Which of 8 crystals of four elements reaches an effective hole mass of 0.382 mₑ, within 0.009 mₑ? r2SCAN calculations in VASP 6.6.1 test one candidate at a time. The band gap of every candidate is known from earlier calculations and listed below.

| candidate | structure | band gap (eV) |
|---|---|---|
| Mg3CdTeS3 | P3m1 | 1.5 |
| NbPb2BiO6 | I4/m | 1.7 |
| Al2In6AsP7 | P3m1 | 1.4 |
| Hf2SiGeO8 | I-4 | 5.1 |
| Y2Sc5InN8 | C222 | 0.9 |
| Sc6AlInN8 | C2/m | 1.0 |
| Cd4Sb6ICl | C2 | 1.1 |
| Mg5HgSe2S4 | Cm | 2.1 |

Since a larger band gap has mostly meant a larger effective hole mass for crystals of four elements in earlier results, the next candidate is picked by its band gap.

First candidate: Hf2SiGeO8, with an effective hole mass of 1.504 mₑ. The result is too high. Next comes Sc6AlInN8, whose band gap is smaller (1.0 eV). It gives 0.385 mₑ. The result meets the target of 0.382 mₑ, which ends the search with this crystal.